**Search over shear strain between [100] and [001] for a target mean nearest-neighbour distance of SnO2 (rutile)**

The aim is a mean nearest-neighbour distance of 2.0906 Å for SnO2 (rutile), within 0.0009 Å, and the shear strain between [100] and [001] needed for it is determined by calculation (AM05, SIESTA). Only the settings 0, +1.2, +2.4 and +3.6 % are available for the runs.

A first run was made at 0 %, giving 2.0931 Å. Since the first run, at an extreme setting, gave a value that was too high, the settings on one side only are left. The next run is made with +2.4 %, giving 2.0841 Å.

A straight line through the last two runs reaches the target at about +0.7 %. The nearest available setting, +1.2 %, was run next and gave 2.0885 Å. Between the neighbouring settings 0 % and +1.2 %, the results pass the target of 2.0906 Å, yet neither is within the tolerance. It is estimated by linear interpolation that the target is reached at about +0.7 %. The closest value obtained is 2.0885 Å, with +1.2 %.